### A target net spin moment per atom and where to find it among films that contain iron

Among 8 films that contain iron, one is sought whose net spin moment per atom is 1.123 μB within 0.040 μB. Calculations with r2SCAN in the unnamed code are run on one candidate after another. All structures had been relaxed with PBEsol before these calculations. From earlier calculations, we already know the density of states near the Fermi level of every candidate. The table lists them.

| candidate | crystal structure | film | DOS within 0.2 eV of the Fermi level (states/eV per atom) |
|---|---|---|---|
| FeCo5(11-20) | P-6m2 | 6.1 Å | 0.76 |
| Fe3CoNiPd(010) | Cm | 7.2 Å | 0.76 |
| FeCo2(11-20) | P-6m2 | 4.9 Å | 0.88 |
| FeCo2Pt(110) | Pmmm | 4.2 Å | 0.79 |
| Fe2Co4Ni(100) | – | 10 Å, Co at the surface | 0.79 |
| Fe3Co(001) | – | 14 Å, Co at the surface | 0.78 |
| FeGe(001) | P2_13 | 6.9 Å | 0.58 |
| MnFeCo2Ni2Pt2(110) | – | 8 Å, Fe at the surface | 0.72 |

For films that contain iron, the density of states near the Fermi level and the net spin moment per atom have mostly risen together in earlier results. So we pick candidates with that in mind.

We start with FeCo2(11-20) and get 2.229 μB.

The last result sits above the target. Next comes FeGe(001), with its lower density of states near the Fermi level of 0.58 states/eV per atom, and it gives 1.044 μB.

That is too low, so next is a crystal with a higher density of states near the Fermi level. This is FeCo5(11-20), at 0.76 states/eV per atom, and it gives 2.003 μB.

That is too high, so next is a crystal with a lower density of states near the Fermi level. This is MnFeCo2Ni2Pt2(110), at 0.72 states/eV per atom, and it gives 1.618 μB.

After four runs, nothing fits. Judging from the results and the search rule, the density of states near the Fermi level we need should lie between 0.58 states/eV per atom and 0.72 states/eV per atom, and no candidate left to try has a value there. Nearest was FeGe(001), with 1.044 μB.